Which of 16 crystals of space group P4/mmm has an elastic constant C11 of 76 GPa, within 10 GPa? We calculate the elastic constant C11 one candidate at a time with PBE in VASP 6.6.1. Here is the mean nearest-neighbour distance of each candidate, as found in earlier calculations.

| candidate | mean nearest-neighbour distance (Å) |
|---|---|
| Zr2SnPbO6 | 2.2611 |
| TiPbTeO2 | 2.3780 |
| CdPbF4 | 2.4435 |
| InH2F | 1.9666 |
| Al2PtRh | 2.6318 |
| TiTaC2 | 2.2037 |
| Ca2ZrPbO6 | 2.2477 |
| Na2ClF | 2.6420 |
| Cs2SnPbCl6 | 3.0581 |
| K2ClF | 3.0087 |
| Sr2AsH | 2.7297 |
| CaTi2SnO6 | 2.1095 |
| Sr2ZrPbO6 | 2.2694 |
| CaPbF4 | 2.4551 |
| CoRuSi2 | 2.4566 |
| Li2ClF | 2.3199 |

Among crystals of space group P4/mmm, a larger mean nearest-neighbour distance has mostly gone with a lower elastic constant C11 in earlier results, which helps us decide what to try. First up is InH2F. Its elastic constant C11 is 111 GPa. With the result above the target, the next choice is CaTi2SnO6, which has a larger mean nearest-neighbour distance of 2.1095 Å. Its result is 308 GPa. With CaTi2SnO6, the result went the wrong way, so the mean nearest-neighbour distance clearly is not the whole story. We keep searching. Since the result is above the target, we pick a crystal with a larger mean nearest-neighbour distance, namely Al2PtRh (2.6318 Å). It gives 200 GPa. Too high. We move to K2ClF, whose mean nearest-neighbour distance is larger at 3.0087 Å, and get 35 GPa. The value falls short, so we look for a smaller mean nearest-neighbour distance. Sr2AsH has 2.7297 Å and gives 78 GPa. That matches the target of 76 GPa, so this is the crystal we were looking for, found after five runs.